### Locating a specified minimum optical phonon frequency among crystals of space group P-43m

This memo records a search among 11 crystals of space group P-43m for a minimum optical phonon frequency of 68 cm⁻¹ within 6 cm⁻¹, calculating one candidate at a time with PBE in VASP.

For guidance, the already known mean atomic mass of the candidates is tabulated below.

```
candidate  mean atomic mass (u)
Mg4TiN4                   22.35
Mg4ZrN4                   27.16
AlIn3Bi4                 150.92
TaCu3Te4                 110.25
Hf3TiO8                   59.28
NbAg3S4                   68.09
ZnCd3Te4                 114.13
In4SbP3                   84.25
In4As3P                   89.38
Mg4HfN4                   36.86
Sn5C3                     78.70
```

For crystals of space group P-43m, earlier results show that those with a higher mean atomic mass mostly have a lower minimum optical phonon frequency. The next candidate is chosen on this basis.

Candidate 1: Hf3TiO8. Result: 93 cm⁻¹.

Since the value exceeds the target, Sn5C3 is chosen next for its higher mean atomic mass of 78.70 u. Result: 70 cm⁻¹.

This crystal is the one sought. The search is complete.